The target is a surface energy of 2.24 J/m², with a tolerance of 0.10 J/m². There are 11 films with (10-10) faces to choose from. We calculate them one at a time, with PBEsol in GPAW. Before we start, let us look at what is known. Earlier calculations provide the mean nearest-neighbour distance of each candidate. The table lists them.

```
candidate         crystal structure    film  mean nearest-neighbour distance (Å)
LiBr(10-10)                wurtzite  10.7 Å                               2.4689
AuS(10-10)                 wurtzite   6.6 Å                               2.3535
Ta2NbN3(10-10)                P-62m   9.0 Å                               2.0295
TiTa2C3(10-10)                P-3m1   5.4 Å                               2.0175
ZnAl2(10-10)              CdI2 type   9.7 Å                               2.6886
Sn2PbSe2S(10-10)              P-3m1   3.6 Å                               2.6500
HfSi(10-10)               NiAs type   9.6 Å                               2.6535
Mg2Cu3Si(10-10)            P6_3/mmc   4.3 Å                               2.5248
BaTl2(10-10)               P6_3/mmc  18.2 Å                               3.2590
Zr(10-10)                       hcp  13.8 Å                               3.0973
FeGe(10-10)                  P6/mmm  14.1 Å                               2.4196
```

Earlier work on films with (10-10) faces gives us a hint. If the mean nearest-neighbour distance is larger, the surface energy is mostly lower. We follow this hint when choosing. The search starts at Ta2NbN3(10-10). There the surface energy is 3.58 J/m². This result is too high. So we pick a crystal with a larger mean nearest-neighbour distance. We choose LiBr(10-10), whose mean nearest-neighbour distance is 2.4689 Å. It gives 0.19 J/m². A linear estimate from the last two results places the target near a mean nearest-neighbour distance of 2.2032 Å. The closest remaining candidate is AuS(10-10), at 2.3535 Å, giving 0.24 J/m². This search ends without finding the wanted crystal. The results so far narrow the mean nearest-neighbour distance down to a range. The search rule narrows it in the same way. That range runs from 2.0295 Å to 2.3535 Å. No untried candidate has a mean nearest-neighbour distance inside it. The closest we came was Ta2NbN3(10-10), at 3.58 J/m².